We wish to determine the biaxial strain in the (0001) plane for which LiNbO3 (R-3) has a strain normal to the plane of 0.948 %, allowing a tolerance of 0.080 %. Each trial is a calculation with r2SCAN+D3(BJ), carried out in the unnamed plane-wave code. The admissible settings for a run are -2.4, -1.2, +1.2 and +2.4 %. No other values can be treated.

At +2.4 %, the initial run gives -0.649 %.

We know from physics that a crystal that is stretched in a plane usually gets thinner across it. With the present value too low, the appropriate next setting is -1.2 %, and the calculation there gives 0.412 %.

A straight line through the last two runs reaches the target at about -3.0 %. The nearest available setting is -2.4 %, which gives 0.897 %.

The result therefore meets the target within the tolerance. In total, three runs were needed.